## Candidate search for a specified isotopically pure lattice thermal conductivity at 300 K among crystals that contain tellurium

This search looked for a crystal among 12 crystals that contain tellurium whose isotopically pure lattice thermal conductivity at 300 K was 141.5 W/(m K) to within 0.2 W/(m K). Each candidate was calculated separately with PET-OMAD-S in UPET 0.3.1. For each candidate, transverse speed of sound was available from earlier calculations and is shown here.

```
candidate         transverse speed of sound (km/s)
MgHgTe2 (P3m1)                                 1.4
BeTe (wurtzite)                                2.8
GaAgTe2 (I-42d)                                1.7
ZnCdTe2 (P3m1)                                 1.7
Zn3HgTe4 (P-43m)                               1.8
KLiZnTe2 (I-4m2)                               1.6
Sr2CaTe3 (P-3m1)                               2.2
HgZnTe2 (P-4m2)                                1.5
KLiTe (P4/nmm)                                 1.9
Ca2MgTe3 (P-3m1)                               2.4
MgCd2Te3 (P3m1)                                1.5
Cu3SbTe4 (I-42m)                               1.7
```

Earlier results for crystals that contain tellurium showed that those with a higher transverse speed of sound mostly had a higher isotopically pure lattice thermal conductivity at 300 K. This guided the choice of candidates.

The first calculation, for KLiZnTe2, gave 1.1 W/(m K). The value was too low. The search moved to a higher transverse speed of sound with BeTe (2.8 km/s), which gave 141.4 W/(m K). This crystal was accepted as the one sought, which ended the search.